Among 11 crystals that contain aluminium, we look for one with an effective electron mass of 0.150 mₑ, to within 0.030 mₑ. Candidates are calculated one after another with r2SCAN in VASP. From earlier calculations, the candidates have the following minimum direct gaps:

\begin{tabular}{lr}
\hline
candidate & minimum direct gap (eV) \\
\hline
AlGaIn2S5O (Cm) & 1.171 \\
AlGa2In3As6 (Cm) & 0.466 \\
AlInCu2Te4 (I-4) & 0.959 \\
AlB2N3 (Cmc2\_1) & 5.232 \\
Sc3Al2GaN6 (Pmm2) & 1.338 \\
AlGaInN3 (P6\_3mc) & 1.320 \\
AlAgTeS (Pmm2) & 0.353 \\
Mg3Sc2Al3InO12 (Cm) & 4.447 \\
LaYAl2O6 (R32) & 5.108 \\
LiAlPb2O6 (P-31m) & 0.373 \\
AlGa3S6 (R3) & 1.771 \\
\hline
\end{tabular}

Guide for the search: in earlier results for crystals that contain aluminium, a larger minimum direct gap mostly came with a larger effective electron mass. For the first candidate, Mg3Sc2Al3InO12, the result is 0.431 mₑ. This is too high, so the next candidate has a smaller minimum direct gap: AlGa3S6, at 1.771 eV. It gives 0.141 mₑ. The match is within the tolerance, so the search over crystals is complete.